At which strain along [11-20] under uniaxial stress does the mean nearest-neighbour distance of Y3AlO6 (R3) reach 2.033 Å, within 0.001 Å? We answer this with PBEsol calculations in CP2K. Runs can be performed at -3.6, -2.4, -1.2 and 0 %, but not at any intermediate setting.

A first run at 0 % gives 2.039 Å. The value we have is too high, and stretching a crystal usually moves its atoms apart. This places the next run at -2.4 %, which returns 2.028 Å.

Fitting a straight line to the last two runs gives about -1.3 %. Running at -1.2 %, the nearest setting, yields 2.033 Å. The result falls within the tolerance, and no further runs are needed.